**Search among crystals that contain phosphorus for a target minimum direct gap**

Which of 12 crystals that contain phosphorus has a minimum direct gap of 0.946 eV, within 0.100 eV? Candidates are calculated one by one, using PBE in Quantum ESPRESSO.

For each candidate, the formation energy from previous calculations is tabulated below.

\begin{tabular}{lrr}
\hline
candidate & structure & formation energy (eV/atom) \\
\hline
KPb2PCl2 & P-6m2 & -0.939 \\
Ag3PO4 & C2/c & -1.055 \\
Sr6BiPN2 & Fm-3m & -0.830 \\
In5AsP4 & Imm2 & -0.239 \\
LaPO4 & Cmcm & -2.656 \\
Ga4As3P & I-42m & -0.368 \\
Li3PS4 & I-42m & -0.945 \\
Ge3Sn3P8 & R3 & 0.197 \\
Al4As3P & P-43m & -0.520 \\
K2Zn3P2I2 & Ima2 & -0.651 \\
GaIn2AsP2 & P3m1 & -0.278 \\
Al2Ga6P7N & Pm & -0.413 \\
\hline
\end{tabular}

For crystals that contain phosphorus, previous results indicate that the minimum direct gap is mostly smaller where the formation energy is higher. The choice of the next candidate follows this trend.

First candidate: LaPO4, giving a minimum direct gap of 4.037 eV. Since the value is too high, the search moves to a higher formation energy and takes KPb2PCl2 (-0.939 eV/atom), which yields 0.528 eV. From the last two results, a linear estimate puts the target at a formation energy of roughly -1.144 eV/atom. Among those left, Ag3PO4 is nearest with -1.055 eV/atom. It yielded 0.944 eV. This crystal fits the target, and the search stops here.